Using r2SCAN in VASP, we search for the biaxial strain in the (010) plane that brings the in-plane stress of Nb2O5 (C2/m) to 2.30 GPa, accepting any result within 0.60 GPa. Only the settings -2, -1, +1 and +2 % are available for runs.

A first run at -2 % yields -6.50 GPa.
Our current value was too low. Physics helps here: more stretching needs more tensile stress. That fixes the side of the next setting, -1 %, and the run there gave -3.02 GPa.
From a linear estimate through the last two points, the target lies near +0.5 %. We ran the closest available setting, +1 %, and obtained 2.63 GPa.
The value is within the tolerance, and we stopped the search at this point, after three runs in total.